Search of crystals of space group I-4m2 for a target minimum direct gap

Objective: identify which of 9 crystals of space group I-4m2 has a minimum direct gap of 2.5 eV, within 0.1 eV. The minimum direct gap is calculated with PBE in GPAW, one candidate at a time. For each candidate, volume per atom is already available from earlier calculations:

```
candidate,volume per atom (Å³)
Al2GaP3,21.052
Al2GaSb3,30.063
GeSnO4,12.491
HfSi2SnO8,11.098
Al2InSbAs2,27.557
Al2GaAs3,23.723
Cd2PbSe3,33.049
AlGa2Sb3,30.014
TaAlO4,11.814
```

Within crystals of space group I-4m2, earlier results link a larger volume per atom to a smaller minimum direct gap in most cases. The selection relies on this. Starting with AlGa2Sb3, the calculated minimum direct gap is 0.2 eV. The result is below the target, so the next candidate has a smaller volume per atom: HfSi2SnO8, at 11.098 Å³. It gives 2.7 eV. By a linear estimate from the last two results, the target lies at a volume per atom near 12.611 Å³. GeSnO4, at 12.491 Å³, is the closest remaining candidate and gives 1.6 eV. A straight line through the last two results places the target at a volume per atom of about 11.351 Å³. Of the remaining candidates, TaAlO4 is nearest, at 11.814 Å³, and gives 2.5 eV. This crystal satisfies the requirement, so no further candidates are checked. Total: four runs.